**Finding the biaxial strain in the (001) plane for a target density in TiSi2 (Fddd)**

At which biaxial strain in the (001) plane does the density of TiSi2 (Fddd) come to 4.10 g/cm³? The answer is found by calculations with PBEsol in the unnamed plane-wave code. A deviation of up to 0.01 g/cm³ is accepted. Calculations are restricted to the settings -2, -1, 0, +1 and +2 %.

A first calculation is made at 0 %. It returns 4.18 g/cm³. The value so far is too high. Since stretching a crystal usually lowers its density, the next setting is taken from the side this points to. That setting is +2 %. It gives 4.03 g/cm³. A straight line through the last two runs reaches the target at about +1.1 %. The nearest available setting is +1 %. The run at +1 % gives 4.10 g/cm³. This value lies within the tolerance. The search is complete after three runs.